## The pressure that gives RbHf2GaO6 (P4/mmm) a chosen volume per atom

The search varies the pressure until the volume per atom of RbHf2GaO6 (P4/mmm) matches 13.99 Å³ within 0.04 Å³, using PET-MAD-S 1.6 in UPET 0.3.1. Only the settings 0, 2.5, 5, 7.5 and 10 GPa are available for this search.

A first run at 0 GPa returns 14.53 Å³. So far the result is too high, and pressure lowers the volume per atom. The next run therefore uses 2.5 GPa and yields 14.31 Å³.

By a linear estimate from the last two runs, the target lies at about 6.1 GPa. At the nearest setting, 5 GPa, the result is 14.11 Å³. A linear estimate from the last two runs puts the target near 6.5 GPa. The run at 7.5 GPa, the closest setting available, gives 13.92 Å³. No available setting meets the target of 13.99 Å³. It lies between the results for the neighbouring settings 5 GPa and 7.5 GPa, neither of which comes close enough. The nearer one, 7.5 GPa, gives 13.92 Å³, and linear interpolation places the target near 6.6 GPa.